Our task is to locate the pressure that brings the band gap of CaMgF4 (Cmc2_1) to 7.092 eV, within 0.040 eV, by means of PBE calculations in VASP. Runs may be carried out at 0, 4, 8 and 16 GPa, and at no other settings.

At 4 GPa, the initial run gives 6.919 eV. The value falls short of the target, but one run does not tell us which way to proceed. We therefore try 16 GPa, which gives 7.418 eV. A linear estimate from the last two results places the target near 8.2 GPa. We therefore run at 8 GPa, the nearest setting available, and obtain 7.115 eV. The result therefore meets the target within the tolerance. In total, three runs were needed.